## Selecting from crystals that contain lead by Debye temperature

Among 13 crystals that contain lead, we seek one with a Debye temperature of 133.25 K (within 10.00 K). Candidates are calculated singly, with PBEsol in VASP, until one meets this.

For each candidate, the mean nearest-neighbour distance is already known from previous calculations. These values are collected below.

| candidate | mean nearest-neighbour distance (Å) |
|---|---|
| Si5Sn2Pb (P-42m) | 2.48 |
| CsPbBr2Cl (P4/mmm) | 3.11 |
| Sn4PbTe4Se (I4/mmm) | 3.08 |
| ScNbPb2O6 (Amm2) | 2.03 |
| ZrPbN2 (R-3m) | 2.35 |
| Ge3Pb (P-4m2) | 2.56 |
| BaSn2PbO6 (P4/mmm) | 2.22 |
| Pb4TeSe3 (Cmmm) | 3.06 |
| BaW2PbO8 (I-4) | 1.94 |
| SrPbO2 (P4/mmm) | 2.57 |
| PbSe (rock salt) | 3.05 |
| PbF2 (fluorite) | 2.55 |
| TiNbPb2O6 (P4/mmm) | 2.13 |

Among crystals that contain lead, a larger mean nearest-neighbour distance has mostly gone together with a lower Debye temperature in earlier results, and this is used to choose among the candidates. The search begins with Si5Sn2Pb, for which the calculation gives 319.41 K. That is too high, so the next candidate is a crystal with a larger mean nearest-neighbour distance: CsPbBr2Cl, whose mean nearest-neighbour distance is 3.11 Å. It gives 139.13 K. The result fits the target, so this is the crystal in question. In all, two runs were made.